Finding the strain along [0001] under uniaxial stress that gives MoC (WC type) a chosen transverse strain

At which strain along [0001] under uniaxial stress does the transverse strain of MoC (WC type) reach 0.161 %, within 0.030 %? Calculations with MACE-MPA-0 in MACE answer this. Only -1, -0.5, +0.5 and +1 % are possible as settings for the runs.

The first setting is -1 %, and it gives 0.350 %. So far the result is too high. It is known that a crystal that is stretched in one direction usually shrinks across it. This points to +0.5 % as the next setting, which gives -0.167 %. By a linear estimate from the last two runs, the target lies at about -0.45 %. The next run uses the nearest setting, -0.5 %, and gives 0.172 %. This is within the tolerance, and the search ends after three runs.